The goal is a crystal with a maximum zone-centre phonon frequency without LO shift of 248 cm⁻¹. A deviation of up to 20 cm⁻¹ is accepted. There are 9 crystals that contain magnesium to choose from. We calculate them one by one with PET-OMAD-S in UPET 0.3.1. Each candidate is listed below with its known mean atomic mass.

```
candidate              mean atomic mass (u)
MgGeSbP (R3m)                          62.4
Mg2PbSe2S (P-3m1)                      74.3
MgNiAs (half-Heusler)                  52.6
MgZnTe2 (R3m)                          86.2
MgZnSi2O6 (R3)                         24.2
BaMgWMoO8 (I-4)                        47.5
MgHgTeSe (R3m)                        107.9
Li3MgTl4 (P-4m2)                      107.8
NaMg2AlTe4 (I-42m)                     76.1
```

Earlier results for crystals that contain magnesium show that those with a higher mean atomic mass mostly have a lower maximum zone-centre phonon frequency without LO shift. This guides the choice of candidate. We start with Li3MgTl4. The calculated maximum zone-centre phonon frequency without LO shift is 282 cm⁻¹. This is too high. So a crystal with a higher mean atomic mass is next: MgHgTeSe, with a mean atomic mass of 107.9 u. It gives 243 cm⁻¹. The crystal matches the target within the tolerance. The search ends.